**On the elastic constant C13 of crystals of space group P-3m1 that contain tellurium and the search for a target value**

We search 11 crystals of space group P-3m1 that contain tellurium for an elastic constant C13 of 37.50 GPa, allowing a tolerance of 1.00 GPa. Each candidate is treated individually with UPET at the PET-OMat-S level. Previously calculated values of the formation energy are available for all candidates and are reported in the table that follows.

| candidate | formation energy (eV/atom) |
|---|---|
| MnCoTe2 | -0.099 |
| ZnFeTe2 | -0.007 |
| MnCdTe2 | -0.180 |
| HgPb2Te3 | -0.253 |
| NaLiIn2Te2 | -0.390 |
| MgPb2Te2Se | -0.595 |
| Fe2TeSe | 0.027 |
| Ni5Te8 | -0.221 |
| Hg2PdPt3Te6 | -0.365 |
| NiPd5Te6 | -0.335 |
| CrAuTe2 | -0.052 |

As earlier results for crystals of space group P-3m1 that contain tellurium show, candidates whose formation energy is higher usually have an elastic constant C13 that is higher as well. The search is steered by this trend.

The search starts with NiPd5Te6, which gives 68.19 GPa. This result is too high, so a crystal with a lower formation energy is chosen next: MgPb2Te2Se, with a formation energy of -0.595 eV/atom. It gives 32.83 GPa. The value lies below the target. The next candidate, NaLiIn2Te2, has a higher formation energy of -0.390 eV/atom and gives 4.59 GPa. For NaLiIn2Te2, the value departed from the target against expectation, so the formation energy alone does not determine the outcome. The search proceeds nonetheless. With the result too low, Hg2PdPt3Te6 is selected for its higher formation energy (-0.365 eV/atom). Its calculated value is 37.00 GPa. With this result, the desired crystal has been found after four runs in total.